Search among films with (11-20) faces for a target ionisation energy

Among 12 films with (11-20) faces, the search looks for an ionisation energy of 7.098 eV, allowing 0.050 eV. Each candidate is calculated separately with PBEsol in VASP 6.6.1. From earlier calculations, the band gap is known for each candidate. The values are:

```
candidate            crystal structure                    film  band gap (eV)
K4PdPt(11-20)                     R-3m                   8.0 Å            0.8
AlIn3P4(11-20)                    P3m1                   8.1 Å            1.7
GaAgO2(11-20)                     R-3m                   6.0 Å            0.9
CdPbTeSe(11-20)                   P3m1                  11.6 Å            1.1
AlCuTe2(11-20)                    R-3m                   4.0 Å            1.8
ZnSiN2(11-20)                      R3m                   6.1 Å            1.4
Si3Ge2Sn(11-20)                   P3m1         8.1 Å, H-capped            1.1
Mg4TeS3(11-20)                    P3m1                   8.3 Å            2.5
In4As2PN(11-20)                    R3m                   8.1 Å            0.7
AlGa2As3(11-20)                   P3m1                  10.1 Å            0.7
Cd3Ge5Pb2N10(11-20)                  –  8 Å, Pb at the surface            0.5
ZnSiO3(11-20)                      R3m                   7.8 Å            2.7
```

The search is guided by earlier results for films with (11-20) faces, in which a larger band gap mostly came with a higher ionisation energy.

First, In4As2PN(11-20) is calculated. Result: 5.130 eV. The value is too low. The candidate Mg4TeS3(11-20) has a larger band gap, 2.5 eV, and its result is 5.747 eV. Below target, so the next candidate is ZnSiO3(11-20), with a larger band gap of 2.7 eV. It gives 7.082 eV. This crystal is the one sought, and the search stops after three runs.